To find at which biaxial strain in the (100) plane the density of TeO2 (P4_12_12) comes to 6.04 g/cm³, within 0.01 g/cm³, we ran calculations with PET-OMAD-S in UPET. Runs are possible at -3, -1.5, 0, +1.5 and +3 % and at no other setting.

A first run at +3 % gives 5.96 g/cm³.
So far the result is too low. It is known that stretching a crystal usually lowers its density, and this points to 0 % as the next setting. That run gives 6.09 g/cm³.
A straight line through the last two runs reaches the target at about +1.2 %. The nearest available setting is +1.5 %, which gives 6.04 g/cm³.
The value falls within the tolerance of the target, which completes the search in three runs.